Out of 11 sheets that contain platinum, I looked for one with an effective electron mass of 0.76 mₑ, within 0.02 mₑ. Each candidate was calculated in turn using PBE+D3(BJ) in VASP 6.6.1.

The band gap of each candidate is already known from earlier calculations and is listed in the table below.

| candidate | form | band gap (eV) |
|---|---|---|
| HfPtSe3S | 4 layers | 0.33 |
| PtSnSeS3 | 2 layers | 0.99 |
| PtSnSe3S | single layer | 0.76 |
| HfPt3Se5S3 | single layer | 0.50 |
| TiPt2Se4S2 | single layer | 0.55 |
| PtO2 | 4 layers | 1.38 |
| PtS2 | 5 layers | 0.32 |
| Zr2PtSnS8 | single layer | 0.96 |
| Pt2Sn2SeS7 | 2 layers | 1.13 |
| HfPtSe2S2 | single layer | 0.55 |
| PtSnSe2S2 | 3 layers | 0.57 |

Previous results indicate that, for sheets that contain platinum, those with a larger band gap tend to have a larger effective electron mass as well. I used this to select the candidates.

I began with Zr2PtSnS8, which gives 0.43 mₑ.

As this is too low, a crystal with a larger band gap was needed, and PtO2, at 1.38 eV, gives 0.92 mₑ.

The last two results give a linear estimate of about 1.24 eV for the band gap. Among those left, Pt2Sn2SeS7 comes nearest at 1.13 eV, and its result is 0.76 mₑ.

This is close enough to 0.76 mₑ to meet the tolerance, so this crystal is the one that was wanted.